At which strain along [0001] under uniaxial stress does the uniaxial stress of Cu (hcp) come to 3.96 GPa, within 0.30 GPa? We run SCAN calculations in VASP to find out. At present the workflow accepts just the settings -1.6, -0.8, +0.8 and +1.6 %.

We start at +0.8 % and get 1.25 GPa. The current value is too low, and more stretching needs more tensile stress. The next run therefore uses +1.6 % and returns 3.85 GPa. This is within the tolerance, so the search ends.